Which of 12 crystals that contain tungsten has a density of 11.49 g/cm³, within 0.30 g/cm³? The density is calculated with PBE in VASP, one candidate at a time. Each candidate's mean atomic mass is known beforehand and given in the table.

| candidate | structure | mean atomic mass (u) |
|---|---|---|
| Hf2WCN2 | P3m1 | 96.81 |
| ZnW6SiSe6 | P-6 | 119.31 |
| CsW2O6 | Fd-3m | 66.29 |
| FeWB | Fmmm | 83.50 |
| Zr4V4ReW3 | C2/m | 108.87 |
| HfTiW2Si4 | Pmm2 | 88.30 |
| W3S8 | Cmmm | 73.45 |
| W3Mo2N5 | P-6m2 | 81.35 |
| TiTaWC3 | I4mm | 74.78 |
| RuWO4 | Pmmm | 58.15 |
| WMoO6 | P4mm | 46.97 |
| WMoN2 | P6_3/mmc | 76.95 |

Earlier results for crystals that contain tungsten show that those with a higher mean atomic mass mostly have a higher density. This guides the choice of candidates.

Starting with Hf2WCN2, the result is 13.94 g/cm³. The result exceeds the target, so the search turns to a lower mean atomic mass. With W3Mo2N5, whose mean atomic mass is 81.35 u, the value is 13.09 g/cm³. The last two results, joined by a straight line, point to a mean atomic mass near 52.25 u. The closest remaining candidate, WMoO6 (46.97 u), gives 5.40 g/cm³. Drawing a straight line through the two latest results gives a mean atomic mass of about 74.20 u. TiTaWC3, with 74.78 u, is closest among those left and yields 11.66 g/cm³. With the target at 11.49 g/cm³, this result is close enough, and the search concludes with this crystal.